I go through 17 crystals of space group Pmn2_1 one by one, calculating the shear modulus with PET-OMAD-S in UPET, until one is within 4 GPa of 68 GPa.

Earlier calculations give the following volume per atom for the candidates:

```
candidate   volume per atom (Å³)
LiCuCl2                    19.18
Si2Ge3Sn                   23.48
HfPtSi2                    15.21
HfMoN                      13.20
Cd2TeS                     29.05
NbBiTe4                    30.26
Ge7C                       19.72
CdAg2SnS4                  23.77
TiPdSi2                    14.07
HfTiGe2                    16.74
WBiP                       20.47
Ga2AsP                     21.34
AlGa2SbAs2                 24.60
MgCdGe2O6                   9.84
IrSbS                      18.98
Si6GeSn4C                  22.39
CuAg2Pb                    18.18
```

My choice follows earlier results for crystals of space group Pmn2_1, in which a larger volume per atom mostly came with a lower shear modulus. The first crystal I calculate is NbBiTe4, with a shear modulus of 16 GPa. Too low, so next a crystal with a smaller volume per atom: Ga2AsP, at 21.34 Å³. It gives 40 GPa. The linear estimate from the last two results is a volume per atom of roughly 10.93 Å³. The closest remaining candidate is MgCdGe2O6, at 9.84 Å³. Result: 104 GPa. Drawing a straight line through the last two points, I expect the target near a volume per atom of 16.31 Å³. I take HfTiGe2 (16.74 Å³) and get 69 GPa. This crystal meets the target of 68 GPa, and the search is over.